Crystals that contain aluminium screened by mean nearest-neighbour distance

Which of 11 crystals that contain aluminium has a mean nearest-neighbour distance of 2.7009 Å, within 0.0200 Å? Candidates are calculated one by one with HSE06 in VASP. Already at hand is the mean atomic mass of every candidate:

\begin{tabular}{lr}
\hline
candidate & mean atomic mass (u) \\
\hline
AlCdCuHgSe4 (I-4) & 89.93 \\
Al2GeSe (I-42d) & 51.39 \\
AlCd2AuTe4 (I-42m) & 119.90 \\
ZnAlAsSe (R3m) & 61.56 \\
MgAl2O4 (spinel) & 20.32 \\
MgAlGaO4 (Imma) & 26.43 \\
LiAlS2 (I-42d) & 24.51 \\
Al2Ag2TeSe3 (C2) & 79.28 \\
YAl2Cu3O6 (C2/m) & 35.79 \\
AlAgSe2 (R-3m) & 73.20 \\
Sc3AlN4 (Cmmm) & 27.23 \\
\hline
\end{tabular}

In earlier results on crystals that contain aluminium, mean atomic masses and mean nearest-neighbour distances mostly rise together: a higher mean atomic mass, a larger mean nearest-neighbour distance. That guides the choice.

1. Sc3AlN4 comes first, with a mean nearest-neighbour distance of 2.1745 Å.
2. Below target, so AlCdCuHgSe4 is chosen for its higher mean atomic mass of 89.93 u. It yields 2.4748 Å.
3. Too low. A crystal with a higher mean atomic mass comes next: AlCd2AuTe4, at 119.90 u. It gives 2.7040 Å.

Done in three runs: this crystal is the one that was looked for.